We want to find the biaxial strain in the (001) plane at which VC (rock salt) has a Fermi velocity of 5.00 ×10⁵ m/s, give or take 0.02 ×10⁵ m/s. To get there, we run PBEsol in Quantum ESPRESSO. The runs are limited to -2, -1, 0, +1 and +2 %, with nothing in between.

Our first run is at 0 %, and it comes out at 4.83 ×10⁵ m/s. That's too low, and from one run we can't tell which way to go, so we try +1 %. It gives 4.74 ×10⁵ m/s. If you draw a straight line through the last two points, it reaches the target near -1.9 %. So we go to -2 %, the closest available, and get 4.99 ×10⁵ m/s. This is close enough to 5.00 ×10⁵ m/s, within the tolerance, so the search is done after three runs.